The study seeks the pressure at which ZrSnPb2O6 (Amm2) has a volume per atom of 13.50 Å³, within 0.04 Å³. We run PBEsol in GPAW 26.7.0 to find it. Runs are available at 0, 3, 6 and 9 GPa and at no other setting.

At 0 GPa, the first calculation yields 14.05 Å³. It is known that pressure lowers the volume per atom. As the present result is too high, the search continues with 6 GPa and finds 13.50 Å³. The value is close enough to the target, so the search concludes after two runs.